# Finding the shear strain between [001] and [110] that gives Sr2HfTaO6 (P4/mmm) a target mean nearest-neighbour distance

This page tracks a search for the shear strain between [001] and [110] that brings the mean nearest-neighbour distance of Sr2HfTaO6 (P4/mmm) to 2.199 Å within 0.001 Å, with each run done in UPET 0.3.1 at the PET-OMat-S level. The calculations can only be carried out at 0, +2.25, +4.5 and +6.75 %, so the answer has to come from among these settings.

The first run, at +4.5 %, gives 2.197 Å.

That is below the target. To see which way the value moves, we also ran at +2.25 % and obtained 2.202 Å.

The target of 2.199 Å lies between the results for +2.25 % and +4.5 %, two neighbouring settings, and neither is close enough to count. The search therefore ends with +4.5 % as the closest setting, at 2.197 Å. Linear interpolation between the two results suggests the target would be reached at about +3.6 %.